Calculations with PBEsol in VASP 6.6.1 are performed on one candidate at a time to find which of 15 crystals that contain tin has a density of 9.46 g/cm³, within 0.30 g/cm³.

The following table gives the mean atomic mass of every candidate, which is known in advance.

```
candidate    structure  mean atomic mass (u)
Zn4SiSnO8         C2/m                 38.31
Si2GeSn3          P3m1                 80.82
TaMoSnC           Pmm2                101.91
CdHg2SnTeS3     I4/mmm                107.01
Si2GeSnS8         Pmmm                 42.00
HfSn3O8          P-4m2                 55.22
Si3Ge5SnPb          Cm                 77.33
Cu3Sn2Bi3         Pmm2                131.87
CaSn2PbO6         Amm2                 58.07
AuSn              R-3m                157.84
InAg7AuSn           Pm                118.56
TlCuSnN2         P-4m2                 82.93
Hf4Hg3SnO12       Im-3                 81.32
Hf2Sn2TeS7          Cm                 78.87
Si7Ge4Sn            Cm                 50.49
```

The choice of candidates was guided by earlier results for crystals that contain tin, according to which those with a higher mean atomic mass mostly show a higher density.

The search is begun with Zn4SiSnO8, giving 5.93 g/cm³.

To raise the result, a crystal with a higher mean atomic mass is selected: TlCuSnN2 (82.93 u). Its calculation yields 7.80 g/cm³.

From a straight line through the last two points, the target is expected near a mean atomic mass of 122.54 u. Among those remaining, InAg7AuSn (118.56 u) is nearest, and its calculation gives 10.84 g/cm³.

The last two results, joined by a straight line, indicate a mean atomic mass of approximately 102.39 u. The candidate closest to this, TaMoSnC (101.91 u), gives 9.57 g/cm³.

This crystal meets the target within the tolerance and is thus the one being looked for.